Which of the crystals of three elements has the wanted Young's modulus

Using PET-OMAD-S in UPET, we calculate the Young's modulus of candidates from a set of 14 crystals of three elements, one at a time, until one lies within 10 GPa of 64 GPa.

Earlier calculations give the mean nearest-neighbour distance for each of the candidates, as listed below.

| candidate | structure | mean nearest-neighbour distance (Å) |
|---|---|---|
| ScInPd2 | Heusler | 2.8070 |
| Hf2TiN3 | P-3m1 | 2.1907 |
| Al2CS | R-3m | 2.2073 |
| Hg2AsI | R3m | 2.6658 |
| RbYS2 | R-3m | 2.8758 |
| Zn5Hg3S8 | Pm | 2.3565 |
| NbSi4C5 | P3m1 | 1.9119 |
| SrZn2Ag2 | I4/mmm | 2.7167 |
| La2Sc3N5 | Immm | 2.2618 |
| GaB4As5 | Cm | 2.1050 |
| TiAlCu | P3m1 | 2.6469 |
| WMoSi4 | P4/mmm | 2.5925 |
| Al5SbAs4 | R3m | 2.4751 |
| Cu4I3Br | P-43m | 2.5007 |

Among crystals of three elements, a larger mean nearest-neighbour distance mostly goes with a lower Young's modulus, according to earlier results. That helps us decide which candidate to try.

First we calculate WMoSi4 and get 389 GPa. Since the result is too high, the next candidate should have a larger mean nearest-neighbour distance. We take ScInPd2 (2.8070 Å) and get 103 GPa. A straight line through the last two results puts the target at a mean nearest-neighbour distance of about 2.8363 Å. Among the remaining candidates, RbYS2 comes nearest (2.8758 Å), and it gives 68 GPa. This is the crystal we were looking for, so the search stops here.